At which biaxial strain in the (110) plane does the volume per atom of Cu2ZnSnSe4 (I-42m) reach 22.880 Å³, within 0.050 Å³? This was determined with PBEsol calculations in the unnamed code. At -2, -1, 0, +1 and +2 %, and at no other setting, runs could be performed.

A value of 22.650 Å³ is obtained in the first run, at 0 %. It is known that stretching a crystal usually gives it more volume. With the current value too low, +1 % is chosen next and yields 22.905 Å³.

With this value inside the tolerance, the search is complete. An interpolation between the runs places the exact value of 22.880 Å³ at roughly +0.90 %.